I am looking for the pressure at which the change in volume per atom of ZrAl2PbO6 (I-42m) comes to -2.410 % (within 0.300 %), using r2SCAN in VASP. I can only run calculations at the following settings: 5, 10, 15 and 20 GPa.

I started at 20 GPa, which gives -7.875 %. First run: extreme setting, value too low. Remaining settings lie on one side. Run at 15 GPa gives -6.207 %.

Drawing a straight line through the last two results, I estimate the target at roughly 3.6 GPa. I ran the closest available setting, 5 GPa, and got -2.319 %. This meets the target within the tolerance, so I concluded the search after three runs.